Calculations with SevenNet at the SevenNet-0 level were carried out candidate by candidate to find which of 12 crystals of space group P-4m2 has a volume per atom of 34.210 Å³ within 0.400 Å³.

The previously known mean atomic masses of the candidates are collected in the following table.

| candidate | mean atomic mass (u) |
|---|---|
| RbGaCuN2 | 49 |
| AlInP2 | 51 |
| ZnGeAs2 | 72 |
| Nb4Pd3P8 | 63 |
| In2Cu2SnSb | 100 |
| Si2GeSnO8 | 31 |
| Zr3HfS8 | 59 |
| LaNbO4 | 49 |
| Zr3HfSe8 | 90 |
| CuBiTe2 | 132 |
| Be2TeSe | 56 |
| Zr3HfO8 | 48 |

The choice among the candidates is guided by earlier results for crystals of space group P-4m2, in which a higher mean atomic mass mostly came with a larger volume per atom. The search starts with Be2TeSe, which yields a volume per atom of 20.093 Å³. Being too low, this led us to a candidate with a higher mean atomic mass, namely CuBiTe2 (132 u), for which the calculation gives 34.416 Å³. This crystal is therefore the one that was looked for, and the search ends after two runs.